# Search among crystals of space group P6_3mc for a set bulk modulus

This memo tracks a search over 9 crystals of space group P6_3mc. Target bulk modulus: 62.49 GPa, within 2.00 GPa. Runs use LDA in CP2K, one crystal at a time. Earlier runs already give the mean nearest-neighbour distance for all candidates. See the table.

| candidate | mean nearest-neighbour distance (Å) |
|---|---|
| ZnPbTe2 | 2.71 |
| SnC | 2.14 |
| SnSe2 | 2.70 |
| SnTe2 | 2.97 |
| CaHgSO | 2.28 |
| ZnHgSe2 | 2.48 |
| HgZnTe2 | 2.66 |
| GaInSeS | 2.48 |
| ZnHgS2 | 2.35 |

Earlier results for crystals of space group P6_3mc show that a larger mean nearest-neighbour distance mostly goes with a lower bulk modulus. This guides the choice. ZnHgS2 is calculated first and gives 72.86 GPa. Above target. Next candidate: ZnHgSe2, whose mean nearest-neighbour distance is larger at 2.48 Å. Result: 61.97 GPa. The target was 62.49 GPa. This crystal meets it, so the search stops.